Among 12 crystals of space group Cmcm that contain nitrogen, a crystal with a mean nearest-neighbour distance of 2.626 Å, within 0.020 Å, was sought. Candidates were calculated one after another with PET-MAD-S 1.6 in UPET.

The known values of mean atomic mass for the candidates were:

| candidate | mean atomic mass (u) |
|---|---|
| Hf3AlN | 115 |
| YSc3GaN5 | 36 |
| YIn2N3 | 60 |
| Ca2AuN | 73 |
| Zn2InN | 65 |
| Sc2InN3 | 41 |
| Hf3N2O3 | 76 |
| GaIn2N3 | 57 |
| V3GeN | 48 |
| InPb2N | 136 |
| Sr2AuN | 97 |
| Mg2InN | 44 |

In earlier results for crystals of space group Cmcm that contain nitrogen, those with a higher mean atomic mass had mostly shown a larger mean nearest-neighbour distance. The candidates were selected on this basis.

Hf3N2O3 was calculated first and gave 2.089 Å. The value lay below the target. InPb2N, with a higher mean atomic mass of 136 u, was calculated next and gave 2.620 Å. With this result, the crystal that had been sought was found after two runs.